**Search of crystals of space group P2/m for a crystal of given mean nearest-neighbour distance**

I search 11 crystals of space group P2/m for a mean nearest-neighbour distance of 1.80 Å ± 0.04 Å, calculating one candidate after another with MACE-MPA-0+D3(BJ) in MACE.

For guidance, here is the mean atomic mass of each candidate, known beforehand.

| candidate | mean atomic mass (u) |
|---|---|
| TiPtSe2S2 | 78 |
| HfTeSe | 128 |
| ZnCdH4O4 | 25 |
| In2SeS | 85 |
| CuSbI4 | 115 |
| As4Te4SeS | 92 |
| Mg4TiSnO8 | 28 |
| TiPtS4 | 62 |
| LiCu7O4 | 43 |
| CdPbI4 | 138 |
| HfPtSe4 | 115 |

Earlier results for crystals of space group P2/m show that those with a higher mean atomic mass mostly have a larger mean nearest-neighbour distance. I use this to guide the choice.

1. I start with HfTeSe, which gives 2.74 Å.
2. That is too high, so I turn to a crystal with a lower mean atomic mass: TiPtS4, at 62 u. It gives 2.41 Å.
3. The result is above the target. Next is ZnCdH4O4, whose mean atomic mass is lower at 25 u. It gives 1.22 Å.
4. A straight line through the last two results puts the target at a mean atomic mass of about 43 u. Of those left, LiCu7O4 comes nearest (43 u), and it gives 1.83 Å.

This crystal fits the requirement. Search complete.